At which pressure does CsF (rock salt) reach a mean nearest-neighbour distance of 2.950 Å, within 0.008 Å? We answer this with r2SCAN calculations in GPAW. Only the settings 0, 2, 4 and 6 GPa are available for runs.

Starting at 0 GPa, the calculation yields 3.014 Å.

Next comes 4 GPa, chosen because pressure usually brings the atoms closer together and the value so far is too high. This run gives 2.898 Å.

A straight line through the last two runs reaches the target at about 2.2 GPa. The nearest available setting is 2 GPa, which gives 2.948 Å.

Since this falls within the tolerance, no further run is needed.

The following table gives each run in turn, from first to last.

```
pressure (GPa)  mean nearest-neighbour distance (Å)
0                                             3.014
4                                             2.898
2                                             2.948
```